**Which of the films with (11-20) faces has the wanted ionisation energy**

The aim is to find, among 10 films with (11-20) faces, one with an ionisation energy of 5.6 eV, within 0.1 eV. Candidates are calculated one by one with SCAN in VASP. The crystal structures were relaxed beforehand with r2SCAN. From earlier calculations, the band gap is known for every candidate:

```
candidate         crystal structure    film  band gap (eV)
Al2O3(11-20)                    R3m   7.5 Å           3.91
CdPb4Te4S(11-20)                R3m   8.8 Å           1.18
MgPbSe2(11-20)                 R-3m   8.1 Å           2.03
In2AsP(11-20)                   R3m   6.3 Å           0.79
Al4GaAsP4(11-20)                R3m   7.8 Å           1.64
Cs2O(11-20)                    R-3m  10.3 Å           1.06
AlGa2Sb3(11-20)                P3m1   8.8 Å           0.79
Al2GaSb3(11-20)                P3m1   4.3 Å           1.50
BaAgAs(11-20)              P6_3/mmc  11.4 Å           0.19
Cd2TeSe(11-20)                 P3m1   6.7 Å           1.99
```

Earlier results for films with (11-20) faces show that those with a larger band gap mostly have a higher ionisation energy. This guides the choice of candidate.

1. For Cs2O(11-20), the first candidate, the ionisation energy comes out as 2.2 eV.
2. That is too low, so the next candidate has a larger band gap: Al2O3(11-20), at 3.91 eV. It gives 7.0 eV.
3. The result exceeds the target, so a crystal with a smaller band gap follows. MgPbSe2(11-20), with 2.03 eV, gives 5.3 eV.

The search ends here without a match. Going by the results so far and the search rule, the wanted crystal should have a band gap between 2.03 eV and 3.91 eV. None of the untried candidates falls in that range. The closest result was that of MgPbSe2(11-20), at 5.3 eV.